### Finding the pressure that gives HgTe (zinc blende) a chosen lattice parameter a

At which pressure does HgTe (zinc blende) reach a lattice parameter a of 6.31 Å, within 0.01 Å? We determine this by PBEsol calculations with VASP. In this protocol, the allowed settings are fixed to 0, 2, 4, 6 and 8 GPa. Intermediate settings cannot be run.

At 0 GPa, the first calculation gives 6.52 Å. Known from physics: pressure usually shortens the lattice parameters. With the current value too high, the search moves to 4 GPa and obtains 6.35 Å.

Right direction, not far enough. A run at 6 GPa gives 6.29 Å. Since 4 GPa and 6 GPa are adjacent settings and their results lie on opposite sides of the target of 6.31 Å, the search cannot go further. Neither is close enough. Of the two, 6 GPa comes nearer, giving 6.29 Å. Drawing a straight line between the two results, the target would lie at about 5.3 GPa.